Out of 11 crystals of four elements, we want the one with a mean nearest-neighbour distance of 2.04 Å, give or take 0.03 Å. Each candidate gets its own PBE run in the unnamed code.

First, the mean atomic mass. We already have it for all of them:

\begin{tabular}{lrr}
\hline
candidate & structure & mean atomic mass (u) \\
\hline
Mg2ZnCdS4 & Pm & 44.33 \\
Al2CuAgSe4 & I-4 & 67.66 \\
Y2TaNbO8 & P1 & 48.30 \\
Ni2Pt2Si3Ge & P4mm & 83.05 \\
Ba3NaRu2O9 & P6\_3/mmc & 52.07 \\
LiLaTiO4 & P4/nmm & 36.82 \\
GaTlCo4Re2 & R-3m & 110.28 \\
SrCaHgSn & I-4m2 & 111.75 \\
Fe2RuSbO6 & R3 & 43.05 \\
ScTaFe3Pt3 & P-4m2 & 122.34 \\
Ti2SnPb3O9 & P4/mmm & 65.34 \\
\hline
\end{tabular}

We look at earlier results for crystals of four elements. Those with a higher mean atomic mass mostly show a larger mean nearest-neighbour distance. So we choose with that in mind.

The first run is Al2CuAgSe4, and it gives 2.46 Å. The value is too high, so we move to a lower mean atomic mass. We take LiLaTiO4 (36.82 u) and get 2.04 Å. Good. This is the crystal we wanted.